For Sc2AlIn3N6 (P1), the biaxial strain in the (010) plane giving an in-plane stress of −1.6 GPa, within 0.3 GPa, is located through PBE calculations in VASP 6.6.1. Permitted settings for the runs are -1.5, -0.75, +0.75 and +1.5 %. Intermediate values are not available.

The search begins at +1.5 %, with a result of 3.1 GPa.
More stretching needs more tensile stress. As the value is too high, +0.75 % is the next setting to try. It gives 1.5 GPa.
A straight-line estimate gives about −0.70 %. The nearest setting, −0.75 %, yields −1.5 GPa.
This is close enough to −1.6 GPa. The search is complete.